The question addressed was which of 12 crystals of space group P3m1 would have a cohesive energy of 2.03 eV/atom with a tolerance of 0.09 eV/atom. Calculations with Hartree-Fock in VASP were performed on one candidate at a time. The crystal structures had been relaxed beforehand with r2SCAN.

The mean atomic mass of each candidate was already known and is listed in the following table.

\begin{tabular}{lr}
\hline
candidate & mean atomic mass (u) \\
\hline
AlAgSe2 & 73.2 \\
GaAgO2 & 52.4 \\
Si4SnC5 & 29.1 \\
Si4GeC5 & 24.5 \\
GaAlN2 & 31.2 \\
LiAlTe2 & 72.3 \\
AgGaS2 & 60.4 \\
LiInTe2 & 94.2 \\
AlInAsP & 61.9 \\
AlInSbAs & 84.6 \\
AlAgS2 & 49.7 \\
AlAgO2 & 41.7 \\
\hline
\end{tabular}

The choice of candidates was guided by earlier results for crystals of space group P3m1, in which the cohesive energy was mostly lower where the mean atomic mass was higher.

Si4GeC5 was calculated first, and its cohesive energy was found to be 4.24 eV/atom.

As the value exceeded the target, the next candidate was AlAgSe2, whose mean atomic mass was higher at 73.2 u. The result was 1.98 eV/atom.

The crystal was therefore the one sought, and the search concluded.